We search 10 crystals of space group I4_1/amd for a band gap of 2.230 eV, within 0.090 eV, running WC in FLEUR for one candidate at a time. Before these calculations, the structures were relaxed with PBEsol.

Here are the candidates with their known mean atomic masses:

| candidate | mean atomic mass (u) |
|---|---|
| SiO2 | 20.03 |
| CaSi2 | 32.08 |
| SiGe2 | 57.78 |
| Sb | 121.76 |
| SnSiO4 | 35.13 |
| LiInO2 | 38.44 |
| GeO2 | 34.88 |
| SnO2 | 50.24 |
| LiSbSe2 | 71.66 |
| Mo2N | 68.64 |

Earlier results for crystals of space group I4_1/amd show that those with a higher mean atomic mass mostly have a smaller band gap. We use this to guide the choice.

For GeO2, the first crystal calculated, the band gap is 2.339 eV.

That result is too high, so a crystal with a higher mean atomic mass comes next: SnSiO4, whose mean atomic mass is 35.13 u. It gives 2.229 eV.

The value is within the tolerance, so the search ends with this crystal after two runs.